## A search among crystals with the antifluorite structure for a given width of the top valence band

Among 8 crystals with the antifluorite structure, a crystal is sought whose width of the top valence band lies within 0.1 eV of 1.9 eV. The width of the top valence band is obtained candidate by candidate from PBEsol calculations in the unnamed code. Earlier calculations provide the shortest interatomic distance for every candidate, as set out in the following table.

```
candidate  shortest distance (Å)
Mg2Ge                      2.756
K2Se                       3.295
Na2S                       2.815
Li2S                       2.449
Na2Te                      3.138
Li2Se                      2.574
K2S                        3.177
K2Te                       3.503
```

For crystals with the antifluorite structure, a larger shortest interatomic distance has mostly been accompanied by a smaller width of the top valence band in earlier results. This relation is used to direct the search.

The first candidate is K2Te, whose width of the top valence band comes out as 0.1 eV. The last result is too low, so a crystal with a smaller shortest interatomic distance was taken next: Na2S, with a shortest interatomic distance of 2.815 Å. It gave 0.6 eV. Since the value falls short of the target, the next candidate was chosen with a smaller shortest interatomic distance. This is Li2S, at 2.449 Å, and the result was 1.9 eV. As this agrees with the target of 1.9 eV, the crystal in question is the one sought, found after three runs.